## ZrHf2S6 (single layer): biaxial strain in its plane required for a target electron affinity

Calculations with PBEsol in VASP 6.6.1 serve to find the biaxial strain in its plane at which the electron affinity of ZrHf2S6 (single layer) equals 5.17 eV within 0.01 eV. Runs could be performed at -2, -1, 0, +1 and +2 % and at no other settings.

A first calculation at 0 % gives 5.26 eV. Since the value is too high and one run leaves the direction open, the next run is at −1 %, giving 5.30 eV.

By a linear estimate from the last two runs, the target lies at about +2.2 %. The nearest setting, +2 %, yields 5.17 eV. With this value inside the tolerance, no further runs are needed.